We run Quantum ESPRESSO with PBEsol on Si (diamond) and change the pressure until the volume per atom lands on 19.819 Å³, within 0.020 Å³. The runs are limited to 0, 0.5, 1 and 1.5 GPa, and nothing in between.

At 0 GPa, our first calculation gives 20.037 Å³.

Right now we are too high. Here the physics helps: pressure lowers the volume per atom. That points us to 1 GPa, which gives 19.830 Å³.

We now hit 19.819 Å³ within the tolerance, which finishes the search after two runs.